### A search over crystals of four elements for a given Debye temperature

Which of 12 crystals of four elements has a Debye temperature of 396.1 K, within 20.0 K? The Debye temperature is calculated for one candidate at a time, with PET-OMAD-S in UPET.

The mean nearest-neighbour distance of each candidate is known from earlier calculations and is listed in the following table.

\begin{tabular}{lrr}
\hline
candidate & structure & mean nearest-neighbour distance (Å) \\
\hline
YSc3InN5 & R3m & 2.2724 \\
AlGa3In2N6 & Cm & 1.9520 \\
Al6SbAs4P & Cm & 2.4389 \\
Y2Al3Ga3N8 & Pm & 1.9307 \\
ScAl2InN4 & Cm & 1.9455 \\
Al4SbAsP2 & I-42m & 2.4355 \\
AlIn2AsN2 & I-4m2 & 2.1463 \\
Y2ScInN4 & P4mm & 2.2715 \\
Li2AlGaTe4 & I-4 & 2.6488 \\
Sc3ZrB2C4 & Amm2 & 1.7786 \\
HgSnTeSe & R3m & 2.9412 \\
AlSb3As3P & Pm & 2.6158 \\
\hline
\end{tabular}

Since earlier results for crystals of four elements show that a larger mean nearest-neighbour distance mostly comes with a lower Debye temperature, the candidates are chosen with this in mind.

The first candidate is Al6SbAs4P, and its Debye temperature comes out as 362.6 K.

The value is below the target, which points to a smaller mean nearest-neighbour distance. Accordingly, YSc3InN5 (mean nearest-neighbour distance 2.2724 Å) is calculated and gives 671.4 K.

The last two results indicate, by a linear estimate, a mean nearest-neighbour distance of roughly 2.4208 Å. Among those left, Al4SbAsP2 with 2.4355 Å is nearest, and its result is 386.2 K.

With this value the target of 396.1 K is met within the tolerance, and this crystal is taken as the one sought.